The task is to find which of 14 crystals of space group Pmm2 comes to a mean nearest-neighbour distance of 2.50 Å, allowing 0.02 Å. The candidates are calculated with rSCAN in VASP 6.6.1, one at a time. The mean atomic mass of each candidate is already known and is listed in the table below.

\begin{tabular}{lr}
\hline
candidate & mean atomic mass (u) \\
\hline
AlGaBiSb & 106.86 \\
Sr2ScNbO6 & 40.91 \\
AlGaPN & 35.42 \\
Al5CuRu2 & 50.07 \\
ZrTi2VSi8 & 38.55 \\
AlGaBiN & 79.92 \\
AlGaBiP & 84.16 \\
Al4SbAs2P & 51.31 \\
MgGeSeC & 46.98 \\
AlGaBiAs & 95.15 \\
CrFePdPt & 102.34 \\
TiWN2 & 64.93 \\
Si7Ge & 33.65 \\
Si7C & 26.08 \\
\hline
\end{tabular}

For crystals of space group Pmm2, previous calculations suggest that a higher mean atomic mass usually goes together with a larger mean nearest-neighbour distance. The search made use of this trend.

The first candidate is AlGaPN, and its mean nearest-neighbour distance comes out as 2.06 Å. The result lies below the target, so AlGaBiP is tried next, as its mean atomic mass is higher (84.16 u). It gives 2.50 Å. This matches the target of 2.50 Å within the tolerance, so the search among the crystals ends here.